CsI (CsCl type): finding the share of Cs replaced by Rb that gives the wanted Poisson's ratio

At what share of Cs replaced by Rb does the Poisson's ratio of CsI (CsCl type) reach 0.259, within 0.006? We answer this with PET-OMAD-S calculations in UPET. Pick from 0, 33.3, 66.7 and 100 %. Those are the only settings we can run.

The first run, at 0 %, gives 0.226.
The first run sat at one end of the settings, and the value was too low. There is nowhere to go but the other way. So the next run uses 66.7 %, which gives 0.242.
That step went the right way, but not far enough. The next run is at 100 %, further on. It gives 0.270.
Neither 66.7 % nor 100 % gives a result within the tolerance. These two settings sit next to each other, and 0.259 lies between what they give. So there is no setting left to try. The nearest result comes from 100 %: 0.270. Joining the two results with a straight line gives about 87 % for the target.